## Finding the biaxial strain in the (001) plane at which ScN (rock salt) reaches a set mean nearest-neighbour distance

Which biaxial strain in the (001) plane brings the mean nearest-neighbour distance of ScN (rock salt) to 2.196 Å, within 0.004 Å? Calculations with PBEsol, done in Quantum ESPRESSO 7.5, settle this. The available settings are -3, -2, -1 and 0 %. No other setting can be run.

The first run, at -2 %, gives 2.188 Å. The value so far is too low. Since stretching a crystal usually moves its atoms apart, the next setting is -1 %. It gives 2.210 Å. No setting meets the tolerance. The neighbouring settings -2 % and -1 % give results on either side of 2.196 Å. Neither is close enough. The closest is -2 %, with 2.188 Å. A straight line between the two results reaches 2.196 Å at about -1.6 %.